Determination of the pressure at which NiCuRu (Imm2) attains a prescribed lattice parameter c

This problem asks for the pressure that brings the lattice parameter c of NiCuRu (Imm2) to 7.730 Å, within 0.005 Å. Each run is a PBEsol calculation in GPAW. The settings for which runs can be made are limited to 0, 2.5, 5, 7.5 and 10 GPa. Values between or beyond these cannot be calculated.

The first run, at 0 GPa, gives 7.779 Å. The current value is too high. It is known that pressure usually shortens the lattice parameters, so the search continues with 2.5 GPa, which yields 7.752 Å. Drawing a straight line through the last two points puts the target near 4.5 GPa. The next run is therefore made at 5 GPa, the nearest available setting, and gives 7.727 Å. The target is thus met within the tolerance, and the search concludes after three runs.